The elastic constant C44 of crystals that contain carbon and the search for a target value

Among 11 crystals that contain carbon, we looked for an elastic constant C44 of 99.1 GPa, within 8.0 GPa. The elastic constant C44 was computed with LDA in VASP for one candidate at a time.

Earlier calculations give the formation energy of every candidate. These values are listed below.

```
candidate    structure  formation energy (eV/atom)
HfSiC2            P3m1                       −0.05
RbC8            P6/mmm                       −0.06
TiSiC2           P-4m2                       −0.10
SiC        zinc blende                       −0.27
NbW2CN2          P-6m2                       −0.85
HfTi2CN2         P-3m1                       −1.79
Nb2Cr2CN          P4mm                       −0.72
Hf3TaC4          Pm-3m                       −0.97
Si2GeC           P-4m2                        0.30
Ti4C3N           Pm-3m                       −1.27
ZrC          rock salt                       −0.93
```

The choice of candidates followed a trend from earlier results for crystals that contain carbon. In these, the elastic constant C44 mostly falls as the formation energy rises. We began with Nb2Cr2CN, which gives 126.2 GPa. The result exceeds the target. SiC, with its higher formation energy of −0.27 eV/atom, gives 250.5 GPa. SiC does not follow the rule of thumb, since its result lies further from the target. The formation energy is not the only factor. To lower the result, we chose Si2GeC, whose formation energy is higher (0.30 eV/atom). This gives 94.0 GPa. The result lies within the tolerance. This crystal is the one sought for a target of 99.1 GPa, found after three runs.